At which strain along [100] under uniaxial stress does the volume per atom of Nb8AsP7 (C2) come to 16.17 Å³, within 0.01 Å³? Calculations with PBE in VASP 6.6.1 are used to answer this. The available settings were limited to 0, +0.5, +1 and +1.5 %.

The first run, at +1.5 %, gives 16.31 Å³. With the value too high, the choice of the next setting follows from the fact that stretching a crystal usually gives it more volume. It is +1 %, with a result of 16.26 Å³. Drawing a straight line through the last two results puts the target at about +0.10 %. Of the available settings, 0 % is nearest, and it gives 16.17 Å³. With this value inside the tolerance, the search stops after three runs.